Among 12 crystals that contain aluminium, we want one with a band gap of 4.722 eV, give or take 0.100 eV. The calculations use TASK in GPAW and treat one candidate per run. The relaxation of the structures was carried out with PBEsol, before the calculations reported here. We already have the mean atomic mass for all candidates, as listed here.

```json
[
  {"candidate": "GaAlP2 (P-4m2)", "mean atomic mass (u)": 39.66},
  {"candidate": "AlAgO2 (I-42d)", "mean atomic mass (u)": 41.71},
  {"candidate": "YAlO3 (R-3c)", "mean atomic mass (u)": 32.78},
  {"candidate": "AlIn2Sb3 (P3m1)", "mean atomic mass (u)": 103.65},
  {"candidate": "AlInS2 (Pmn2_1)", "mean atomic mass (u)": 51.48},
  {"candidate": "AlN (zinc blende)", "mean atomic mass (u)": 20.49},
  {"candidate": "GaAlP2 (R3m)", "mean atomic mass (u)": 39.66},
  {"candidate": "AlIn2N3 (P3m1)", "mean atomic mass (u)": 49.77},
  {"candidate": "Al2GaP3 (I-4m2)", "mean atomic mass (u)": 36.10},
  {"candidate": "AlGa5Sb6 (P3m1)", "mean atomic mass (u)": 92.18},
  {"candidate": "AlIn2As3 (P3m1)", "mean atomic mass (u)": 80.23},
  {"candidate": "Al3BN4 (P6_3mc)", "mean atomic mass (u)": 18.47}
]
```

Earlier results for crystals that contain aluminium show that those with a higher mean atomic mass mostly have a smaller band gap. This guides which candidate to try next.

1. The first candidate is AlIn2N3, and its band gap comes out as 1.153 eV.
2. Too low, so we choose a lower mean atomic mass. The next candidate is Al3BN4 (18.47 u), which gives 4.663 eV.

Since this matches 4.722 eV within the tolerance, the search ends with this crystal.